**Crystals that contain nitrogen selected by their Young's modulus**

Among 13 crystals that contain nitrogen, we search for one whose Young's modulus equals 363.4 GPa to within 10.0 GPa. Each candidate is calculated in turn with PET-OMat-S in UPET 0.3.1.

Earlier calculations provide the formation energy for all of the candidates, summarised in the table that follows.

```
candidate   structure  formation energy (eV/atom)
Nb4V2C3N3        P3m1                       -0.71
Ti2VCN2        I4/mmm                       -1.32
ScGa2N3        P6_3mc                       -0.86
Sc5RuN6         P-3m1                       -1.57
Hf3Ti5N8         P2/m                       -1.78
RbNbN2           R-3m                       -0.56
AlGa4InN6          Cm                       -0.54
Zr2TiTaN4      P4/mmm                       -1.55
V3In3N8           P-6                       -0.23
Pt2NCl          P-4m2                        0.30
Sc3Ga2N5         Immm                       -1.17
Hf2NbVN4           Cm                       -1.43
ZrTi3Nb2N6       P3m1                       -1.48
```

Earlier results give a useful pointer here: among crystals that contain nitrogen, those with a higher formation energy tend, in most cases, to have a lower Young's modulus. A first calculation on Sc5RuN6 yields 285.0 GPa. This is too low, so a crystal with a lower formation energy is chosen next: Hf3Ti5N8, with a formation energy of -1.78 eV/atom. It gives 367.8 GPa. The search thus ends with this crystal, which matches the target of 363.4 GPa within the tolerance. In total it took two runs.